A target band gap among crystals of space group P3m1

Target: a band gap of 4.08 eV, with a tolerance of 0.10 eV. Candidates: 10 crystals of space group P3m1. Each is calculated in turn with LDA in FLEUR MaX-R8.1. Structural relaxation was done beforehand, with PBE. The mean atomic mass of each candidate is already known and listed below:

\begin{tabular}{lr}
\hline
candidate & mean atomic mass (u) \\
\hline
NiPdSi & 64 \\
In2SbP & 96 \\
AlBN2 & 16 \\
Li3LaBiP & 67 \\
Si6GeSn & 45 \\
Li3LaSbP & 52 \\
ScAlN2 & 25 \\
ZrHfTiN3 & 60 \\
TaSiC2 & 58 \\
Li3LaAsP & 44 \\
\hline
\end{tabular}

For crystals of space group P3m1, earlier results show that the band gap is mostly smaller where the mean atomic mass is higher. We let this guide the search.

1. We start with NiPdSi. Its band gap comes out as 0.00 eV.
2. That's too low, so next is a crystal with a lower mean atomic mass: AlBN2, at 16 u. It gives 4.09 eV.

The result is close enough to 4.08 eV, so we have found the crystal we were after.